### Matching a target band gap within crystals of four elements

Find one of 10 crystals of four elements whose band gap is 4.42 eV, within 0.20 eV. You compute the candidates one after another using r2SCAN in GPAW.

The following table shows, for each candidate, the formation energy that earlier calculations report.

<table>
<tr><th>candidate</th><th>structure</th><th>formation energy (eV/atom)</th></tr>
<tr><td>ZrTi2CN2</td><td>I4/mmm</td><td>-1.55</td></tr>
<tr><td>ZrHf2TiO8</td><td>P-42m</td><td>-3.64</td></tr>
<tr><td>K3MgCd2F9</td><td>P-3m1</td><td>-2.97</td></tr>
<tr><td>Ir2RuWO8</td><td>Cmm2</td><td>-1.33</td></tr>
<tr><td>HfZn4SiO8</td><td>I-4</td><td>-2.25</td></tr>
<tr><td>TiTaMoSi6</td><td>P2</td><td>-0.47</td></tr>
<tr><td>LaLuAl2O6</td><td>I-42m</td><td>-3.53</td></tr>
<tr><td>ScGe2BiO6</td><td>Amm2</td><td>-1.61</td></tr>
<tr><td>HfTiPb2O6</td><td>Amm2</td><td>-2.63</td></tr>
<tr><td>Ti2NbCN2</td><td>Amm2</td><td>-1.46</td></tr>
</table>

The choice follows a trend from earlier results for crystals of four elements. Where the formation energy is higher, the band gap is mostly smaller.

The search begins with Ir2RuWO8. The calculation yields a band gap of 0.00 eV. The value is too low. Next is LaLuAl2O6, whose formation energy of -3.53 eV/atom is lower, and the result is 4.37 eV. The value is close enough to 4.42 eV, so this crystal is the answer.